This section looks for the share of Mg replaced by Sb at which the gap between filled and empty levels of Mg2PN3 (Cmc2_1) is 3.78 eV, within 0.20 eV. All runs use LDA in VASP. All calculations start from structures relaxed with HSE06. The accessible settings are limited to 0, 6.25, 12.5 and 25 %, and no intermediate values can be run.

A first run at 6.25 % yields 0.14 eV. A second run at 12.5 % is needed, as the value is too low and one point does not show the direction. It gives 0.13 eV. Since the last step went the wrong way, the next run is made at 0 % instead, giving 3.73 eV. That result lies within the tolerance, so the search stops here after three runs.